We search 14 crystals that contain lanthanum for a transverse speed of sound of 4.436 km/s, within 0.100 km/s, calculating one candidate after another with PET-OMAD-S in UPET 0.3.1.

For all candidates the mean atomic mass is known in advance:

```
candidate    structure  mean atomic mass (u)
LaSe         rock salt                108.94
KLaTe2            R-3m                108.30
KLaO2             R-3m                 52.50
La3Mo2N3O4        Immm                 59.55
CaLa3       Cu3Au type                114.20
K3La2YTe6         C2/m                104.13
RbLaAl2As2          Pm                 71.36
La3GeI5            P-1                124.87
LaCu5           P6/mmm                 76.11
La3SiI5            P-1                119.92
LaYPt4Si4         Cmmm                112.05
LaB2C2          P4/mbm                 36.91
LaRh2Si2        I4/mmm                 80.18
La3AlN           Pm-3m                 91.54
```

The choice follows a trend seen for crystals that contain lanthanum. Earlier results show that a higher mean atomic mass mostly comes with a lower transverse speed of sound. For La3Mo2N3O4, the first candidate, the transverse speed of sound is 2.754 km/s. That is too low, so the next pick has a lower mean atomic mass: LaB2C2, at 36.91 u. It gives 4.460 km/s. That is close enough to 4.436 km/s. This crystal is the answer, and the search took two runs.